Using the strain along [100] under uniaxial stress to bring the transverse strain of TiTa5C6 (Cmmm) to a wanted value

For TiTa5C6 (Cmmm), we look for the strain along [100] under uniaxial stress at which the transverse strain comes to −0.086 %, allowing a deviation of 0.020 %. Each run uses PET-MAD-S 1.6 in UPET. Calculations are available only at the following settings: -1.5, -0.75, +0.75 and +1.5 %.

We begin at +1.5 % and obtain −0.160 %. The value so far is too low. Because a crystal that is stretched in one direction usually shrinks across it, the next setting should lie on the side this indicates, so we try −0.75 %. It gives 0.073 %. Next, a straight line through the two latest points suggests about +0.79 %. The nearest available choice, +0.75 %, yields −0.080 %. Here the result meets the target within the tolerance, and the search is complete after three runs.

Each run described so far appears in the following table, in order of execution.

| strain (%) | transverse strain (%) |
|---|---|
| 1.5 | −0.160 |
| −0.75 | 0.073 |
| 0.75 | −0.080 |